Our goal is a band gap of 2.97 eV, within 0.10 eV, among 13 crystals that contain oxygen. We compute the band gap of one candidate after another with SG4 in VASP. Before these calculations, we relax the crystal structures with HSE06. We already know the mean atomic mass of every candidate, as the table shows.

```
candidate     structure  mean atomic mass (u)
NbGaO4             P2/c                  37.8
Ca2SnO4            Pbam                  37.6
Sr2HfTiO6          I4/m                  49.8
Ca8Bi3PO2          Amm2                  72.2
TaNb3Ga4O16          C2                  41.4
TaGaO4             P2/c                  52.4
Ca8Bi3AsO2         Amm2                  75.3
Ca8Bi3SbO2         Amm2                  78.7
BiVO4          I4_1/amd                  54.0
TaNbGa2O8            P2                  45.1
TeO2         P2_12_12_1                  53.2
AlAgO2         P6_3/mmc                  41.7
Ta3NbGa4O16          C2                  48.8
```

The choice follows a trend seen in earlier results for crystals that contain oxygen. Those with a higher mean atomic mass mostly have a smaller band gap.

We begin the search with TaGaO4 and obtain 3.52 eV. The value is too high. Next comes BiVO4, whose mean atomic mass of 54.0 u is higher, and it gives 2.68 eV. We need a higher value, so we choose TeO2, with a lower mean atomic mass of 53.2 u. Its result is 3.04 eV. That value matches the target, 2.97 eV, and the search ends after three runs.